The task is to determine the biaxial strain in the (111) plane that brings the density of HfOs (CsCl type) to 17.24 g/cm³ ± 0.04 g/cm³, by calculations with PW91 in GPAW 26.7.0. Calculations are available only at -2, -1, 0, +1 and +2 %.

Run one is made at 0 % and gives 17.69 g/cm³.

So far the result is too high. It is known that stretching a crystal usually lowers its density. The search therefore moves to +2 %, which gives 17.27 g/cm³.

This is within the tolerance, and the search ends.